Which of 12 crystals that contain tin gives a maximum zone-centre phonon frequency without LO shift of 539.0 cm⁻¹? We accept results within 20.0 cm⁻¹. Calculations use PBEsol in the unnamed code, one candidate at a time. We already have mean nearest-neighbour distances for all candidates from earlier calculations. They are listed below.

| candidate | structure | mean nearest-neighbour distance (Å) |
|---|---|---|
| AgSn | P-3m1 | 2.9017 |
| SiGeSn2 | P2_1/m | 2.5003 |
| Ag2AuPdSn2 | P4/nmm | 2.7381 |
| SnF3 | Fm-3m | 2.0351 |
| ZrSnO3 | R3m | 2.0606 |
| NaSnP | P6_3mc | 2.7112 |
| Cu2ZnSnS4 | P-42c | 2.2989 |
| ZnSnAsP | R3m | 2.4470 |
| MgSnN2 | P3m1 | 2.0461 |
| Zn2GeSnAs4 | I-4 | 2.4610 |
| CdSnO3 | R32 | 2.1104 |
| NaSiSn | P4/nmm | 2.8499 |

Earlier results for crystals that contain tin show a trend. Those with a larger mean nearest-neighbour distance mostly have a lower maximum zone-centre phonon frequency without LO shift. We use this to guide the choice.

The first candidate is ZnSnAsP. Its maximum zone-centre phonon frequency without LO shift comes out as 319.9 cm⁻¹. This is too low. So we pick a crystal with a smaller mean nearest-neighbour distance: SnF3, at 2.0351 Å. It gives 534.4 cm⁻¹. This is the crystal the search was after. It took two runs to find it.